## Tuning the density of Mo2TeS3 (P-6m2) by biaxial strain in the (0001) plane

The question is at which biaxial strain in the (0001) plane the density of Mo2TeS3 (P-6m2) comes to 6.343 g/cm³ to within 0.020 g/cm³. It is answered by calculations with LDA in CP2K. No setting other than -2, -1, 0, +1 and +2 % can be used in the runs.

Run 1, at 0 %, gives 6.161 g/cm³. The current result is too low. It is known that stretching a crystal usually lowers its density, so the search moves to -1 %, where the value is 6.255 g/cm³.

The last two runs, joined by a straight line, place the target at about -1.9 %. At -2 %, the nearest setting available, the result is 6.351 g/cm³. With 6.351 g/cm³, the run at -2 % satisfies the target, so the search stops here after three runs.

For reference, the complete set of runs is given below in the order of execution.

```
strain (%)  density (g/cm³)
0                     6.161
-1                    6.255
-2                    6.351
```